# Finding the share of Ni replaced by Pt that gives AlNi3 (Cu3Au type) a target bulk modulus

At which share of Ni replaced by Pt does the bulk modulus of AlNi3 (Cu3Au type) come to 218.6 GPa, within 2.0 GPa? To answer this, PET-OMat-S calculations are run in UPET 0.3.1 at several settings. Runs are available only at the following settings: 0, 16.7, 50, 83.3 and 100 %.

A first run is made at 0 %. It gives 185.7 GPa. Because the first run was made at an extreme setting and came out too low, every remaining choice lies on one side of it. The workflow therefore moves to 16.7 %, and this run returns 189.5 GPa. This is closer, but the target has not yet been reached. The next run continues in the same direction, at 83.3 %, and gives 207.1 GPa. The direction was right, and the next run goes further along it, to 100 %. The result there is 217.3 GPa. This value matches 218.6 GPa within the tolerance, which ends the search.